The exercise asked which of 11 crystals of space group P-3m1 had a degree of spin polarisation near the Fermi level of 76 %, within 3 %. The degree of spin polarisation near the Fermi level was calculated with r2SCAN+rVV10 in VASP 6.6.1, one candidate at a time. Before these calculations, the crystal structures had been relaxed with rev-vdW-DF2. For every candidate, the mean atomic mass had been known beforehand. The table below gave it.

```
candidate   mean atomic mass (u)
FeCl2                      42.25
CrPtSe4                    93.83
VPtSe4                     93.65
ZrVSe2S2                   60.70
CrTe2                     102.40
VSn2S6                     53.41
TiPtTe2Se2                109.35
FeI2                      103.21
VPt2Se6                   101.66
FeBr2                      71.88
CoH2O2                     18.59
```

Among crystals of space group P-3m1, earlier results showed that the degree of spin polarisation near the Fermi level was mostly lower where the mean atomic mass was higher. The search followed this trend.

A first run was made for TiPtTe2Se2, giving 61 %. The last value fell short of the target, so VPtSe4, with its lower mean atomic mass of 93.65 u, was calculated next, giving 74 %. With the value inside the tolerance around the target of 76 %, this crystal was the answer, found after two runs.